We seek the pressure for which the calculated lattice parameter c of MgSnTeS (P4/mmm) equals 6.081 Å within 0.005 Å. All runs use PET-OMat-S in UPET. The setting can take only the values 0, 0.5, 1, 1.5 and 2 GPa, and each run uses one of these.

The search starts at 0 GPa. The result there is 6.127 Å. So far the value is too high. It is known that pressure usually shortens the lattice parameters. The search therefore moves to 0.5 GPa, with the result 6.103 Å. From a linear estimate based on the last two runs, the target should be reached at roughly 0.96 GPa. The nearest available setting is 1 GPa, so the next run is made there. It gives 6.080 Å. This is within the tolerance, so the search ends.